Goal: find the pressure at which the density of states near the Fermi level of Hf5Nb3 (Pm) reaches 1.111 states/eV per atom, within 0.006 states/eV per atom. Calculations with LDA in VASP 6.6.1 answer this. Runs are possible only at 0, 5, 10, 15 and 20 GPa.

Run one is at 0 GPa and gives 1.152 states/eV per atom.

Result too high at the extreme setting used first. Only one side is left to try, starting with 5 GPa: 1.113 states/eV per atom. Close enough to 1.111 states/eV per atom, and the search stops here.